### Search among crystals that contain titanium for a target effective hole mass

Among 12 crystals that contain titanium, one with an effective hole mass of 1.548 mₑ ± 0.040 mₑ is to be found. r2SCAN calculations in the unnamed plane-wave code are made for one candidate at a time.

Values of band gap, known for each candidate from previous calculations, are summarised in the following table.

| candidate | structure | band gap (eV) |
|---|---|---|
| BaZrTi2O7 | Imma | 2.9 |
| SrTiAl2O6 | I-42m | 1.7 |
| TiSnP2N6 | Imm2 | 1.2 |
| MgTiZnSnO6 | R3 | 3.3 |
| HfTiSi2O8 | Immm | 1.8 |
| Zr2HfTiSe8 | P-4m2 | 0.3 |
| BaTi2SnO7 | Imma | 1.7 |
| HfTiPb2N4 | Pmc2_1 | 2.3 |
| TiAl2Ru | F-43m | 0.6 |
| TiSiGeSnO8 | Imm2 | 2.3 |
| Zr3TiO8 | I-42m | 3.9 |
| BaCaHfTiO6 | F-43m | 3.0 |

The candidates were chosen with the help of a trend seen in earlier results for crystals that contain titanium: where the band gap is larger, the effective hole mass is mostly larger as well.

First, TiAl2Ru is tried, giving 0.594 mₑ. The result is below the target. BaZrTi2O7, whose band gap is larger (2.9 eV), is calculated next, and 0.795 mₑ is obtained. The value lies below the target, and a candidate with a larger band gap is taken: Zr3TiO8 (3.9 eV), which gives 1.711 mₑ. The linear estimate from the last two results is a band gap of about 3.7 eV. The remaining candidate nearest to that is MgTiZnSnO6, at 3.3 eV, and it gave 1.516 mₑ. This crystal is therefore the one that was sought, and the search ends after four runs.